This part asks at which share of P replaced by As the volume per atom of Cd2SiGeP4 (I-4) comes to 24.331 Å³, with a tolerance of 0.100 Å³. To answer this, calculations were run with PET-OMAD-S in UPET 0.3.1. Calculations can only be carried out at the following settings: 0, 25, 50, 75 and 100 %.

The search starts at 0 %, where the result is 21.513 Å³. Since the first result was too low and it came from the setting at the very end of the range, the search had to move in the only direction left. This led to 50 %, which gave 22.859 Å³. The direction was right, but the step was not large enough, so 75 % is tried next and gives 23.591 Å³. The change went the right way without reaching the target. Going further, to 100 %, gives 24.373 Å³. This meets the target of 24.331 Å³ within the tolerance, and the search ends. If the runs are interpolated, the setting for exactly 24.331 Å³ comes out as about 98.7 %.

The table below lists all the runs described above, in the order in which they were made.

```
share replaced (%)  volume per atom (Å³)
0                                 21.513
50                                22.859
75                                23.591
100                               24.373
```